**Minimum optical phonon frequency among crystals of space group Amm2**

In this part we want to find which of 13 crystals of space group Amm2 has a minimum optical phonon frequency of 77.5 cm⁻¹, within 4.0 cm⁻¹. The minimum optical phonon frequency is calculated for one candidate at a time with PET-OMat-S in UPET.

From earlier calculations we already know the bulk modulus for every candidate. These values are shown here:

\begin{tabular}{lr}
\hline
candidate & bulk modulus (GPa) \\
\hline
ZrFe2WO8 & 59.10 \\
Co9Pd & 158.50 \\
Ti3Ga2Pd3B & 133.27 \\
MnFeNi5Pd & 171.83 \\
Al11In & 67.44 \\
Ti3VSi8 & 135.60 \\
TiMn5Sn2 & 65.24 \\
Zn2CdCuO4 & 100.21 \\
TaNb5C6 & 266.60 \\
Mg7ZnTe2Se6 & 42.15 \\
Nb2CrWN4 & 312.10 \\
TaWSi3Ge & 183.69 \\
MgZnCd2Se4 & 46.46 \\
\hline
\end{tabular}

Previous results for crystals of space group Amm2 suggest that the bulk modulus and the minimum optical phonon frequency tend to rise together: a higher bulk modulus mostly means a higher minimum optical phonon frequency. We let this guide our choice.

1. For Nb2CrWN4, our first candidate, we get a minimum optical phonon frequency of 116.4 cm⁻¹.
2. Since this is too high, the next candidate should have a lower bulk modulus. We chose TaWSi3Ge (183.69 GPa) and got 127.5 cm⁻¹.
3. For TaWSi3Ge, the result moved away from the target, against the rule of thumb, so the bulk modulus is not all that counts. We carried on with the search. To bring the value down toward the target, a crystal with a lower bulk modulus is chosen next: Zn2CdCuO4, at 100.21 GPa, which gives 34.5 cm⁻¹.
4. Drawing a straight line through the two latest results, we expect the target near a bulk modulus of 138.81 GPa. The closest remaining candidate is Ti3VSi8 at 135.60 GPa, which gives 174.8 cm⁻¹.
5. From a straight line through the last two results, the target lies at a bulk modulus of about 111.06 GPa. The nearest candidate left is Ti3Ga2Pd3B, with 133.27 GPa, giving 78.0 cm⁻¹.

This crystal fits the target of 77.5 cm⁻¹, and the search ends after five runs.